### Screening crystals of space group Cm that contain arsenic for a chosen estimated Vickers hardness

Out of 12 crystals of space group Cm that contain arsenic, we wanted the one whose estimated Vickers hardness is 3.64 GPa, give or take 0.60 GPa. Each candidate was calculated in turn with PET-OMAD-S, using UPET. From earlier calculations, the formation energy of each candidate is already known:

```json
[
  {"candidate": "In5AsP4", "formation energy (eV/atom)": -0.20},
  {"candidate": "Al2AsP", "formation energy (eV/atom)": -0.50},
  {"candidate": "Al3Ga3Sb2As3P", "formation energy (eV/atom)": -0.29},
  {"candidate": "Al6AsP5", "formation energy (eV/atom)": -0.54},
  {"candidate": "Al5GaInAs6P", "formation energy (eV/atom)": -0.39},
  {"candidate": "In6AsP5", "formation energy (eV/atom)": -0.20},
  {"candidate": "B4AsP3", "formation energy (eV/atom)": -0.31},
  {"candidate": "Ga2In3As5", "formation energy (eV/atom)": -0.23},
  {"candidate": "Ga2In2SbAs3", "formation energy (eV/atom)": -0.18},
  {"candidate": "Ga6AsP5", "formation energy (eV/atom)": -0.38},
  {"candidate": "B6AsP5", "formation energy (eV/atom)": -0.36},
  {"candidate": "Ga3SbAsP", "formation energy (eV/atom)": -0.26}
]
```

A helpful pattern from earlier work on crystals of space group Cm that contain arsenic is that those with a higher formation energy mostly have a lower estimated Vickers hardness. We can use that to decide which candidate to try.

1. Starting with In6AsP5, the calculated estimated Vickers hardness is 4.64 GPa.
2. The result is above the target. I therefore moved to a crystal with a higher formation energy, namely Ga2In2SbAs3 (-0.18 eV/atom), which gives 3.94 GPa.

That is close enough to 3.64 GPa, so the search stops with this crystal.